Finding the share of Au replaced by Cu that gives ScAu (CsCl type) a chosen lattice parameter a

For ScAu (CsCl type) I look for the share of Au replaced by Cu at which the lattice parameter a comes to 3.36 Å, within 0.01 Å, using r2SCAN calculations in GPAW 26.7.0. The runs I have available cover 0, 25, 50, 75 and 100 % and nothing in between.

The first run, at 0 %, gives 3.39 Å. My first run used a setting at one end of the range, and the value came out too high. That leaves settings on one side only, so I try 50 % next, which gives 3.32 Å. From a straight line through the two latest points I estimate about 21 %. So I run at 25 %, the nearest setting available, and find 3.36 Å. This is close enough to the target of 3.36 Å, and the search ends after three runs.

The table below lists all the runs I have just described, in the order in which I made them.

| share replaced (%) | a (Å) |
|---|---|
| 0 | 3.39 |
| 50 | 3.32 |
| 25 | 3.36 |